## Selecting from sheets that contain tungsten by target work function

The aim is to find, among 15 sheets that contain tungsten, one with a work function of 5.7 eV, to within 0.1 eV. The work function is calculated with PBEsol in CP2K, one candidate at a time.

Below is the mean nearest-neighbour distance of each candidate, taken from earlier calculations.

| candidate | mean nearest-neighbour distance (Å) |
|---|---|
| TaWSe4 | 2.55 |
| NbWS4 | 2.42 |
| ReWSe4 | 2.52 |
| HfWTe4 | 2.79 |
| NbWTe4 | 2.79 |
| WSe2 | 2.54 |
| WMo3Te8 | 2.75 |
| WSnSe4 | 2.58 |
| TaWMoS6 | 2.41 |
| WMoS4 | 2.39 |
| NbWSe4 | 2.55 |
| ReWTe4 | 2.71 |
| TaWTe4 | 2.75 |
| VWSe4 | 2.50 |
| W3MoTe8 | 2.75 |

In sheets that contain tungsten, as earlier results show, a smaller work function mostly accompanies a larger mean nearest-neighbour distance. The search uses this as a guide.

The first candidate is ReWSe4, with a work function of 4.3 eV.

Below target. Next is WMoS4, whose mean nearest-neighbour distance is smaller, at 2.39 Å. It returns 5.7 eV.

The search ends with this crystal, which meets the target after two runs.